The task is to bring the strain normal to the plane of IrWO6 (P4/mmm) to -0.8 %, within 0.1 %, by changing the biaxial strain in the (100) plane. Each run is a PBE calculation in VASP. Only a fixed set of settings can be used. These are -1, -0.5, +0.5 and +1 %.

The first run, at -0.5 %, gives 0.4 %.

So far the result is too high. Because a crystal that is stretched in a plane usually gets thinner across it, the next setting is +1 %. It gives -0.8 %. It is within the tolerance. So two runs were enough to reach the target.